## Locating a prescribed minimum direct gap within crystals that contain lithium

The aim is to find, among 12 crystals that contain lithium, one with a minimum direct gap of 2.90 eV, within 0.10 eV. Candidates are calculated one after the other with LAK in VASP 6.6.1. Structural relaxation was done in advance, with PBE. The mean atomic mass of every candidate is already known and is listed below.

\begin{tabular}{lrr}
\hline
candidate & structure & mean atomic mass (u) \\
\hline
LiHf2AlO6 & Pmm2 & 48.7 \\
Li4SiCO6 & C2 & 13.7 \\
LiNbZnO4 & P4\_322 & 32.7 \\
Na2LiF3 & P-3m1 & 18.3 \\
KLiTa2O6 & R32 & 50.4 \\
NaLiTa2O6 & R32 & 48.8 \\
RbLiCu2Te2 & P-3m1 & 79.1 \\
Li4H3IO3 & P2\_1/m & 18.7 \\
Li2TaNbO6 & R3 & 38.4 \\
RbLiTa2O6 & R32 & 55.0 \\
BaLi2I4 & P-42m & 94.1 \\
KLiCu2Te2 & P-3m1 & 71.4 \\
\hline
\end{tabular}

Earlier results for crystals that contain lithium show that those with a higher mean atomic mass mostly have a smaller minimum direct gap. This guides the choice of candidates. The first candidate is KLiTa2O6. Its minimum direct gap comes out as 3.19 eV. The result exceeds the target. Next comes RbLiTa2O6, whose mean atomic mass is higher at 55.0 u. Result: 2.94 eV. This crystal is the one sought, and the search stops after two runs.